We search 16 crystals that contain carbon for a formation energy of -0.65 eV/atom, within 0.05 eV/atom. Each candidate is calculated in turn with PET-OMat-S in UPET.

Earlier calculations provide the mean nearest-neighbour distance for all candidates. They are listed here.

```json
[
  {"candidate": "CrMoC2", "structure": "P6_3/mmc", "mean nearest-neighbour distance (Å)": 2.09},
  {"candidate": "TaNb2C3", "structure": "P-6m2", "mean nearest-neighbour distance (Å)": 2.27},
  {"candidate": "Si2GeSnC2", "structure": "Imm2", "mean nearest-neighbour distance (Å)": 2.07},
  {"candidate": "MnWC2", "structure": "Amm2", "mean nearest-neighbour distance (Å)": 1.81},
  {"candidate": "SiSn2C3", "structure": "Cm", "mean nearest-neighbour distance (Å)": 1.89},
  {"candidate": "Si2GeC", "structure": "Pmn2_1", "mean nearest-neighbour distance (Å)": 2.03},
  {"candidate": "Nb3C2", "structure": "P6_3/mmc", "mean nearest-neighbour distance (Å)": 2.18},
  {"candidate": "CrW3CN3", "structure": "Pm", "mean nearest-neighbour distance (Å)": 2.13},
  {"candidate": "HfCrC", "structure": "P3m1", "mean nearest-neighbour distance (Å)": 2.10},
  {"candidate": "Si2PbC3", "structure": "Imm2", "mean nearest-neighbour distance (Å)": 1.95},
  {"candidate": "Gd3SbC", "structure": "Pm-3m", "mean nearest-neighbour distance (Å)": 2.67},
  {"candidate": "ZrAlC2", "structure": "P4/mmm", "mean nearest-neighbour distance (Å)": 2.23},
  {"candidate": "Mn2GaFeC", "structure": "P4/mmm", "mean nearest-neighbour distance (Å)": 2.05},
  {"candidate": "Zr2HfCN2", "structure": "I4/mmm", "mean nearest-neighbour distance (Å)": 2.29},
  {"candidate": "Y6AlGaC2", "structure": "P4/mmm", "mean nearest-neighbour distance (Å)": 2.63},
  {"candidate": "Ni2TeCS2", "structure": "P2_1", "mean nearest-neighbour distance (Å)": 2.02}
]
```

Earlier data on crystals that contain carbon show a trend. A larger mean nearest-neighbour distance mostly comes with a lower formation energy.

Mn2GaFeC is calculated first. The formation energy is -0.15 eV/atom.

To bring the value down, a crystal with a larger mean nearest-neighbour distance is chosen. This is TaNb2C3 (2.27 Å), which gives -0.17 eV/atom.

The value is above the target, so we pick a larger mean nearest-neighbour distance. Y6AlGaC2 has 2.63 Å and gives -0.49 eV/atom.

Too high. Next is Gd3SbC, whose mean nearest-neighbour distance is larger at 2.67 Å. The result is -0.65 eV/atom.

With -0.65 eV/atom, Gd3SbC meets the target of -0.65 eV/atom. This took four runs.